The task: find one of 17 crystals that contain zinc whose formation energy is -1.1050 eV/atom, within 0.0700 eV/atom. We calculate candidates one by one with PBEsol in VASP.

Earlier calculations give the mean nearest-neighbour distance of each candidate. The table lists them.

```
candidate             mean nearest-neighbour distance (Å)
ZnCu2SnO4 (P-3m1)                                    1.89
ZnSnBr6 (R-3)                                        2.61
MgZn2O3 (C2/m)                                       2.12
ZnS (wurtzite)                                       2.32
LaZnFeO4 (R3m)                                       1.95
CaHf2ZnO4F4 (Cm)                                     2.10
ZnPb5SeS5 (P2)                                       2.66
ZnCuP (half-Heusler)                                 2.42
ZrZnN2 (P3m1)                                        2.03
Zn5Te4S (R3m)                                        2.53
Mg5ZnHg2Se4S4 (Imm2)                                 2.46
K2ZnC2O6 (R-3m)                                      1.63
Zn3SeS2 (Imm2)                                       2.34
ZnPb2Te2S (P-3m1)                                    2.91
ZnGeO2 (P3m1)                                        2.00
Zn2GaIn3Te8 (C2)                                     2.68
Zn2SnPb2S5 (R3m)                                     2.67
```

Earlier data on crystals that contain zinc show a trend. Those with a larger mean nearest-neighbour distance mostly also have a higher formation energy. We let this trend guide the search.

We start with ZnPb2Te2S. The result is -0.3377 eV/atom.

This is too high. So we pick a crystal with a smaller mean nearest-neighbour distance: ZnSnBr6, with 2.61 Å. It gives -0.7826 eV/atom.

The linear estimate gives a mean nearest-neighbour distance of about 2.39 Å. Of the crystals left, ZnCuP lies nearest, at 2.42 Å. We get -0.0928 eV/atom.

Here the guide does not hold. ZnCuP moves away from the target, so the mean nearest-neighbour distance is not the whole story. We go on. We need a lower value, so we move to a smaller mean nearest-neighbour distance. ZnGeO2 has 2.00 Å and gives -1.0878 eV/atom.

That matches the target of -1.1050 eV/atom, and we stop here after four runs.